Finding the biaxial strain in the (110) plane that gives TaCu3S4 (P-43m) its wanted volume per atom

We ask at which biaxial strain in the (110) plane the volume per atom of TaCu3S4 (P-43m) reaches 20.4 Å³, within 0.1 Å³, and answer this with calculations using PET-MAD-S 1.6 in UPET 0.3.1. Runs are available at -3, -1.5, 0, +1.5 and +3 % and at no other settings.

We begin at 0 % and obtain 20.8 Å³. The value so far is too high. Since stretching a crystal usually gives it more volume, the search moves to -1.5 %, which gives 20.4 Å³. This is within the tolerance of the target value, so the search ends.